The question is which of 9 crystals that contain hafnium reaches an effective electron mass of 0.41 mₑ, give or take 0.02 mₑ. Each candidate gets its own LDA calculation in the unnamed plane-wave code. Let's start from what we have: the band gap of every candidate, known from earlier calculations.

```
candidate          band gap (eV)
Zr3HfS8 (P-4m2)            0.668
Zr3HfO8 (P-4m2)            4.037
SrCaHf2O6 (I-42m)          4.134
Sr2HfPbO6 (I4/m)           2.548
HfSi2GeSn2N8 (Pm)          1.627
HfSiGe2O8 (Cmm2)           2.500
HfSnPb2O6 (C2/m)           2.264
HfCd2SnO6 (C2/m)           1.981
SrHfAl2O6 (I-42m)          3.202
```

So to pick the next candidate, we lean on what earlier results show for crystals that contain hafnium: those with a larger band gap mostly have a larger effective electron mass.

The first candidate is HfCd2SnO6, which gives 0.26 mₑ. This is too low. A crystal with a larger band gap is next. This is HfSiGe2O8, with a band gap of 2.500 eV. It gives 0.37 mₑ. A straight line through the last two results puts the target at a band gap of about 2.689 eV. The closest remaining candidate is Sr2HfPbO6, at 2.548 eV, and it gives 0.40 mₑ. This crystal fits, and the search ends after three runs.